**Search for a target effective hole mass among crystals of four elements**

Among 9 crystals of four elements, a crystal is sought whose effective hole mass equals 0.555 mₑ, within 0.007 mₑ. Each candidate is calculated in turn with vdW-DF-cx in SIESTA 5.4.2. For each candidate, the minimum direct gap is known from earlier calculations and is given here.

```
candidate	structure	minimum direct gap (eV)
Y2ScAlN4	Cmmm	0.366
YSc6InN8	Cmmm	0.390
Mg2ZnCdSe4	Cm	1.504
MgIn2GeN4	I-4	0.812
Mg2GaCuTe4	I-42m	0.892
MgZnSeS	R3m	2.006
Li2ZnSnS4	I-4	2.057
Ga6In2Te3Se5	P3m1	0.301
Al2GaInN4	P-42m	1.960
```

Earlier results for crystals of four elements show that those with a larger minimum direct gap mostly have a larger effective hole mass, and this guides the choice.

The search starts with Mg2GaCuTe4, whose effective hole mass is found to be 0.395 mₑ.

Too low a result leads to Al2GaInN4, a candidate with a larger minimum direct gap (1.960 eV). The calculation gives 0.468 mₑ.

Because the last result is too low, Li2ZnSnS4 is chosen next for its larger minimum direct gap, 2.057 eV. It yields 0.555 mₑ.

With this value inside the tolerance, the search is complete after three runs.